# Share of Te replaced by Se and the lattice parameter b of HfTeS (single layer)

The question addressed here is at which share of Te replaced by Se the lattice parameter b of HfTeS (single layer) comes to 6.4125 Å within 0.0090 Å. Calculations with r2SCAN in VASP provide the answer. Runs can be carried out at 0, 25, 50, 75 and 100 %, and at no other setting.

The search begins at 25 %, where the result is 6.5347 Å. As the value exceeds the target and the direction of change is not yet known, a further run at 75 % is made. It yields 6.4486 Å. A linear estimate from the last two results places the target near 96 %. The closest setting available, 100 %, yields 6.4065 Å. This is within the tolerance, and the search ends after three runs.